Calculations with LAK in VASP were made, one candidate at a time, to find which of 10 crystals of space group I-4m2 reached a density of 4.226 g/cm³, within 0.090 g/cm³.

The table below gives the mean atomic mass of every candidate, which was known beforehand.

```
candidate,mean atomic mass (u)
ZrHfO4,55.6
Ga2In3As5,85.9
Ga5AsP4,54.7
ScNbSi2O8,26.8
Ga2InB2As5,65.0
In3As2P,87.5
MnAuSb,124.6
SiSn,73.4
Si5Sn,43.2
Ga5As2P3,59.1
```

The choice was guided by earlier results for crystals of space group I-4m2, in which a higher mean atomic mass mostly went with a higher density.

1. First, Ga2In3As5 was calculated, with a result of 5.181 g/cm³.
2. To bring the value down, the search moved to a lower mean atomic mass: Ga2InB2As5, with 65.0 u, gave 5.213 g/cm³.
3. The result for Ga2InB2As5 moved away from the target, against the rule of thumb, which showed that the mean atomic mass was not all that mattered. The search was continued. To bring the value down, the search moved to a lower mean atomic mass: Si5Sn, with 43.2 u, gave 3.150 g/cm³.
4. The last two results, joined by a straight line, pointed to a mean atomic mass of about 54.6 u. The nearest remaining candidate, Ga5AsP4 with 54.7 u, gave 4.214 g/cm³.

The search therefore ended with this crystal, which came within the tolerance of the target.